**The density of KYS2 (R-3m) as a function of pressure**

At what pressure would the density of KYS2 (R-3m) reach 3.255 g/cm³, within 0.009 g/cm³? Calculations with PBE in GPAW were used to find out. Only a fixed set of settings was available for the simulations: 0, 1, 2 and 3 GPa.

The first run, at 0 GPa, gave 3.063 g/cm³. With the current value too low, the search drew on a basic fact: pressure raises the density. Following it, the next run was made at 2 GPa and gave 3.194 g/cm³. Drawing a straight line through the two latest results suggested about 2.9 GPa. The nearest setting, 3 GPa, gave 3.253 g/cm³. The value was within the tolerance of the target, which ended the search after three runs.